# Finding the pressure that gives CdHgTeS (P4/mmm) a target Fermi velocity

For CdHgTeS (P4/mmm), the pressure is varied until the Fermi velocity comes to 6.97 ×10⁵ m/s within 0.02 ×10⁵ m/s. Runs use the unnamed code with PBE. Calculations can be run at 0, 1.5, 3 and 4.5 GPa and at no other settings.

At 4.5 GPa, the first calculation gives 7.35 ×10⁵ m/s. The value from the first run, made at an end of the range, is too high. The settings left all lie on one side. The next run uses 3 GPa and yields 7.23 ×10⁵ m/s.

The last two runs give a linear estimate of about -0.3 GPa, so the next run is at 0 GPa, the nearest available setting. It gives 6.96 ×10⁵ m/s. This meets the target 6.97 ×10⁵ m/s within the tolerance. The search ends here, after three runs.